# Matching a required mean nearest-neighbour distance within a set of crystals of three elements

Among 12 crystals of three elements, I look for a mean nearest-neighbour distance of 2.663 Å within 0.050 Å. Each candidate is calculated in turn with PET-OMAD-S in UPET. I use the known mean atomic mass of the candidates, given below, to guide the search.

| candidate | mean atomic mass (u) |
|---|---|
| MgZn3O4 (Amm2) | 35.56 |
| AlIn3N4 (C2/m) | 53.43 |
| Ta5NbSb2 (P-4m2) | 155.15 |
| Na4Br3F (Pm-3m) | 43.83 |
| KSnI3 (cubic perovskite) | 107.70 |
| LiOsO3 (R-3c) | 49.03 |
| HfSi3C4 (Amm2) | 38.85 |
| TiNb3H8 (Pm-3m) | 27.89 |
| SrCa3S (Pm-3m) | 47.98 |
| Zr2TaB6 (R-3m) | 47.58 |
| Cu2AgSn (Pm) | 88.42 |
| Al3Cu2Ir (P4/mmm) | 66.71 |

Since earlier results for crystals of three elements mostly pair a higher mean atomic mass with a larger mean nearest-neighbour distance, I use the mean atomic mass to pick which candidate to try. The first candidate is TiNb3H8, for which I obtain 1.917 Å. The value lies below the target, so I select Al3Cu2Ir, with a higher mean atomic mass of 66.71 u. I find 2.567 Å. Too low. A crystal with a higher mean atomic mass comes next, namely KSnI3 at 107.70 u, which gives 3.301 Å. With the result above the target, I move to Cu2AgSn, whose mean atomic mass of 88.42 u is lower. The calculation gives 2.663 Å. This crystal matches the target of 2.663 Å within the tolerance, so it is the one I was looking for. The search took four runs.